We want the uniaxial strain along x at which ZnS (wurtzite) has a volume per atom of 19.58 Å³, give or take 0.03 Å³. To find it we run PBEsol calculations with the unnamed code. Now, runs can be done at 0, +0.6, +1.2, +1.8, +2.4 and +3 %, but not at any other setting.

Beginning at 0 %, the result is 19.23 Å³. What we have so far is too low. Physics helps here: stretching a crystal usually gives it more volume. Following that, the next setting is +0.6 %, and it gives 19.34 Å³. The linear estimate from the last two runs is about +1.91 %. We take +1.8 %, as close as we can get, which gives 19.57 Å³. So we have hit the target of 19.58 Å³ within the tolerance, and it took three runs in total.